## Finding the biaxial strain in the (100) plane that gives MgScGaSnN4 (Pm) the wanted density

The goal is a density of 4.85 g/cm³ for MgScGaSnN4 (Pm), within 0.01 g/cm³. We change the biaxial strain in the (100) plane and calculate the density with PBEsol, using the unnamed plane-wave code. You can run the calculation at 0, +1.2, +2.4 and +3.6 %, but at no other setting.

First we calculate at 0 %. This gives 4.89 g/cm³.

So far the result is too high. We use a known fact here: stretching a crystal usually lowers its density. This points to +2.4 %, which gives 4.79 g/cm³.

A straight line through the last two points crosses the target near +1.0 %. The closest setting we can run is +1.2 %. It gives 4.83 g/cm³.

The target 4.85 g/cm³ lies between the results for 0 % and +1.2 %. These two settings are neighbours. Neither result is within the tolerance. The closest is +1.2 %, with 4.83 g/cm³. A straight line between the two results reaches the target at about +0.8 %.